Using CP2K with LDA, the effective electron mass is calculated for one of 9 crystals of four elements after another, until one comes within 0.03 mₑ of 0.89 mₑ. From earlier calculations, the candidates have the following values of minimum direct gap.

| candidate | structure | minimum direct gap (eV) |
|---|---|---|
| Al4GaAsP4 | R3m | 1.8 |
| YScGa2N4 | R-3m | 1.8 |
| Al2GaBP4 | Pmm2 | 0.7 |
| ZrTi2GeO8 | P2 | 2.7 |
| AlGa2SbAs2 | Imm2 | 0.5 |
| Al5GaAs3P3 | P3m1 | 1.5 |
| YScGa2N4 | Cm | 1.4 |
| AlGa2InSe6 | Cm | 1.0 |
| ScAl2GaN4 | P-42m | 3.5 |

Earlier results for crystals of four elements show that those with a larger minimum direct gap mostly have a larger effective electron mass, which helps guide the choice.

The first crystal calculated is Al2GaBP4. Its effective electron mass is 0.41 mₑ. That is too low, so the next candidate has a larger minimum direct gap: ZrTi2GeO8, with 2.7 eV. It gives 0.91 mₑ. This crystal is within the tolerance, and the search is complete.